This brief searches 8 crystals that contain sulfur for one whose volume per atom is 26.9 Å³, to within 0.4 Å³. Each candidate is calculated in turn with MACE-MPA-0, using MACE.

Each candidate is listed here with its mean atomic mass, which needs no new calculation.

| candidate | mean atomic mass (u) |
|---|---|
| SrCd4S5 (R-3m) | 70 |
| Cr2HgS4 (spinel) | 62 |
| Ge2CSO (Cc) | 41 |
| Sn4Se3S (Pm-3m) | 93 |
| TaSbS5 (I4mm) | 66 |
| CdHgS2 (R3m) | 94 |
| TaRuS4 (P2_1/c) | 68 |
| YCu2PS2 (I4/mmm) | 52 |

Within crystals that contain sulfur, those with a higher mean atomic mass have mostly shown a larger volume per atom in earlier results, and this guides the search. First in line is Ge2CSO, with a calculated value of 17.8 Å³. Since the value is too low, we turn to TaRuS4, with a higher mean atomic mass of 68 u. The result is 16.8 Å³. Against expectation, TaRuS4 gives a value further from the target, so the mean atomic mass is only part of the picture. The search continues. To bring the value up, the search moves to a higher mean atomic mass. With 94 u, CdHgS2 is chosen, and it gives 26.7 Å³. With this result, the search has found its crystal after three runs.